This section searches 13 crystals of four elements for a crystal with a formation energy of -2.203 eV/atom, to within 0.100 eV/atom. Each candidate in turn is calculated in SevenNet with SevenNet-0+D3(BJ).

As a starting point, the volume per atom of each candidate is taken from earlier calculations and shown in the table.

```
candidate,structure,volume per atom (Å³)
NbAlPb2O6,Pmm2,12.56
Ga2Tl2TeSe3,P3m1,29.02
CaZnCdTe3,P3m1,34.99
LaAl2BiO6,R32,10.83
KLaHf2O6,Pmm2,13.86
LaLuY2O6,P3m1,13.92
Ti2IBrN2,Pmm2,19.03
Zr2HfTiSe8,I-42m,22.69
Al4GaSb2P3,R3m,23.21
KNa4AuSb2,R-3m,27.55
Ba3Zr2HfO9,P4/mmm,14.97
Zn4TeSeS2,P3m1,22.39
HfSnPb2O6,C2/m,13.80
```

Within crystals of four elements, earlier results show the formation energy mostly rising as the volume per atom does, so that a larger volume per atom points to a higher formation energy. This guides the selection.

The first candidate is Zn4TeSeS2, whose formation energy comes out at -0.654 eV/atom. This is too high, so a crystal with a smaller volume per atom comes next: HfSnPb2O6, with 13.80 Å³. It gives -2.118 eV/atom. Since this falls within the tolerance, the search is complete and this crystal is the answer.